In this part I wanted to find out which of 14 films that contain hafnium has a density of states near the Fermi level of 0.488 states/eV per atom, within 0.020 states/eV per atom. I calculated the density of states near the Fermi level for one candidate at a time with r2SCAN in the unnamed code.

From earlier calculations, I already knew the mean nearest-neighbour distance of each candidate. These values are listed here:

| candidate | crystal structure | film | mean nearest-neighbour distance (Å) |
|---|---|---|---|
| HfTiGa2As2(100) | C2 | 8.9 Å | 2.625 |
| Zr3Hf4NbSi8(001) | – | 12 Å, Nb at the surface | 2.537 |
| HfGaNi(10-10) | P-62m | 5.9 Å | 2.522 |
| Hf2CuPt(110) | P4/mmm | 7.0 Å | 2.762 |
| HfNi2Si2(100) | I4/mmm | 3.7 Å | 2.306 |
| HfVSi4(010) | Amm2 | 7.1 Å | 2.463 |
| Hf2TlCd(110) | – | 9 Å, Tl at the surface | 3.028 |
| ZrHfC2(11-20) | P-6m2 | 8.3 Å | 2.232 |
| Hf2AlN(10-10) | P6_3/mmc | 13.7 Å | 2.375 |
| HfTiSi3Ge(100) | C2 | 4.3 Å | 2.491 |
| HfN(001) | rock salt | 4.5 Å | 2.242 |
| Hf2TaSi2(100) | P4/mbm | 10.2 Å | 2.578 |
| Hf3CN2(110) | I4/mmm | 9.2 Å | 2.182 |
| HfB2(11-20) | P6/mmm | 6.3 Å | 1.995 |

Earlier results for films that contain hafnium show that those with a larger mean nearest-neighbour distance mostly have a higher density of states near the Fermi level. I used this to guide my choice.

The first candidate I calculated was Hf2CuPt(110), and its density of states near the Fermi level came out as 0.890 states/eV per atom. To bring the result down, I went to HfNi2Si2(100), which has a smaller mean nearest-neighbour distance (2.306 Å). Its result was 0.499 states/eV per atom. So this is the crystal I was searching for, and I stopped at this point.